The goal is a strain normal to the plane of 1.5 % for CuAuSn2 (Imm2), with a tolerance of 0.3 %. We vary the biaxial strain in the (100) plane and calculate each case with PBE in VASP. Not every setting can be computed. The runs are limited to -3, -1.5, +1.5 and +3 %.

A first calculation at −3 % gives 3.3 %. Here the result is too high. Since a crystal that is stretched in a plane usually gets thinner across it, we can tell where to look rather than guess. The next run uses +1.5 %, and it yields −1.7 %. From the last two points, a straight line predicts the target at roughly −1.4 %. At −1.5 %, the nearest available setting, we get 1.6 %. This meets the target of 1.5 % within the tolerance. The search took three runs.

For reference, all of these runs are collected in the table that follows. They appear in the order in which they were carried out.

```
strain (%),normal strain (%)
-3,3.3
1.5,-1.7
-1.5,1.6
```